## Adjusting strain along [11-20] under uniaxial stress to reach a target maximum zone-centre phonon frequency without LO shift for LaYAl2O6 (R32)

This search looks for the strain along [11-20] under uniaxial stress at which the maximum zone-centre phonon frequency without LO shift of LaYAl2O6 (R32) equals 753.30 cm⁻¹ within 0.90 cm⁻¹. Each run is an r2SCAN calculation in the unnamed code. Calculations can be run at 0, +1.2, +2.4 and +3.6 %, but not at values in between or beyond these.

At 0 %, the first calculation yields 767.09 cm⁻¹. Because the first run, at the end of the range, gave a value that was too high, I could only move in one direction. I chose +2.4 % and obtained 753.25 cm⁻¹. That is within the tolerance, so the search stops here. Between the runs, the value would pass exactly 753.30 cm⁻¹ near +2.39 %.